Which of 13 crystals that contain lanthanum has a shear modulus of 57.40 GPa, to within 2.00 GPa? Calculations with PET-MAD-S 1.6 in UPET, one candidate at a time, answer this.

From previous calculations, the volume per atom of each candidate is as follows.

```
candidate            volume per atom (Å³)
La2TiS2N2 (P-6m2)                    19.1
La2YCd3 (P-3m1)                      28.7
LaZr3Si4 (Pm)                        19.5
Cs2LaAgCl6 (Fm-3m)                   33.1
LaPt2 (cubic Laves)                  20.0
BaLaAl2Ge2 (Pmm2)                    25.8
LaPb2PS6 (C2/m)                      24.1
LaLuF6 (P2/m)                        15.7
La4Bi3Sb (Pm-3m)                     36.4
LaBi (rock salt)                     36.8
LaTiSi2 (Pmn2_1)                     19.5
LaAl8Cu4 (I4/mmm)                    15.5
La3Ga2InPt3 (Amm2)                   22.6
```

Earlier results for crystals that contain lanthanum show that those with a larger volume per atom mostly have a lower shear modulus, which guides the choice.

A first calculation, for LaPt2, yields a shear modulus of 39.26 GPa. Since the value is too low, a crystal with a smaller volume per atom comes next. That is LaAl8Cu4, at 15.5 Å³, and it yields 56.48 GPa. This is the crystal we were looking for, so the search ends here.